The question is at which pressure the lattice parameter b of Cd2Sn2TeS3 (Pmmm) reaches 5.9566 Å, within 0.0070 Å. Calculations with PBE in VASP answer it. Runs are available only at the following settings: 0, 1, 2, 3 and 4 GPa.

The search starts at 4 GPa. The value there is 5.8113 Å. The result up to now is too low. The relevant fact is that pressure usually shortens the lattice parameters. This points toward 3 GPa. At 3 GPa the value is 5.8422 Å. A linear estimate from the last two runs puts the target near -0.7 GPa. The run is made at 0 GPa, the closest setting. The result is 5.9539 Å. This lies within the tolerance, and the search ends.